**Finding the uniaxial strain along z that gives BN (zinc blende) a chosen volume per atom**

The question is which uniaxial strain along z gives BN (zinc blende) a volume per atom of 5.90 Å³, with a tolerance of 0.02 Å³. Runs with LDA in the unnamed code settle it. The calculations cover only the settings -2.5, -2, 0 and +3 %.

We begin at 0 % and obtain 5.74 Å³.

The value so far is too low. Since stretching a crystal usually gives it more volume, the next run moves to +3 %, which gives 5.91 Å³.

The result is close enough to the target of 5.90 Å³, so no further run is needed.